Candidate search for a given band gap among crystals that contain oxygen

Among 12 crystals that contain oxygen, one with a band gap of 3.23 eV ± 0.09 eV is sought. Each candidate is calculated in turn, using r2SCAN+D3(BJ)-ATM in the unnamed plane-wave code. The table below lists the formation energy of every candidate, taken from earlier calculations.

```
candidate          formation energy (eV/atom)
Lu2Zr2O7 (Fd-3m)                      -3.7500
As4S3O3 (C2)                          -0.6744
In2SiGeO7 (Cm)                        -2.1957
ZnGeO3 (R3c)                          -1.7234
Y2TaNbO8 (P1)                         -3.4518
MgSnO2 (P4/nmm)                       -1.9650
SrCaZr2O6 (Cmmm)                      -3.5822
NaMgGaO3 (C2/c)                       -2.1218
GaCuO2 (P6_3/mmc)                     -1.5228
ZnSiO3 (R3c)                          -2.3038
In2O3 (Pbcn)                          -1.8483
Zr4HfO10 (Immm)                       -3.7338
```

The choice relies on earlier results for crystals that contain oxygen: where the formation energy is higher, the band gap is mostly smaller.

1. The search begins with In2O3, which gives 1.62 eV.
2. Below target. Y2TaNbO8, whose formation energy is lower at -3.4518 eV/atom, gives 3.20 eV.

This crystal is the one sought. Search complete.